Finding a crystal with a chosen bulk modulus among crystals of space group Cm that contain oxygen

For a set of 12 crystals of space group Cm that contain oxygen, the task is to find one with a bulk modulus of 84.8 GPa, within 2.0 GPa. Candidates are calculated one by one with MACE-MPA-0 in MACE 0.3.16.

Earlier calculations provide the volume per atom of each candidate, as listed below.

| candidate | volume per atom (Å³) |
|---|---|
| Ba3Ti2SnO9 | 13.61 |
| MgZn3Cd2O6 | 13.75 |
| Sc2NbSbO8 | 14.14 |
| NbGa2SbO8 | 12.93 |
| Ca2ZnCdO4 | 15.77 |
| Al2SiGeO7 | 10.78 |
| Sc2TiGeO7 | 13.19 |
| Lu2TiNbO7 | 15.06 |
| ZnSiO3 | 10.46 |
| Y2ZrSiO7 | 15.07 |
| Y2HfSiO7 | 14.92 |
| Y2TiSiO7 | 14.32 |

For crystals of space group Cm that contain oxygen, earlier results show that a larger volume per atom mostly goes with a lower bulk modulus, and the choice of candidates followed this trend.

1. Starting with ZnSiO3, the calculated bulk modulus is 97.5 GPa.
2. Because this is too high, we move to a larger volume per atom and calculate Al2SiGeO7, whose volume per atom is 10.78 Å³. This gives 160.9 GPa.
3. Against the rule of thumb, Al2SiGeO7 gives a result further from the target. The volume per atom alone therefore does not decide the outcome, and the search goes on. Since the value is too high, the next candidate is Ca2ZnCdO4, with a larger volume per atom of 15.77 Å³. Its result is 83.6 GPa.

The target is met by Ca2ZnCdO4, with 83.6 GPa. The search took three runs.